At which strain along [110] under uniaxial stress does Li3Sb (Fm-3m) reach a minimum direct gap of 2.490 eV, within 0.003 eV? PBE calculations in FLEUR answer this. Each structure was first relaxed with PBEsol. The available settings are -1.6, -0.8, 0, +0.8 and +1.6 %, and no others.

The first run, at 0 %, gives 2.472 eV. Too low, but which way to go is not yet known. At +0.8 %: 2.419 eV. That went the wrong way, so -0.8 % is tried instead and gives 2.489 eV. This is within the tolerance of the target, so the search ends.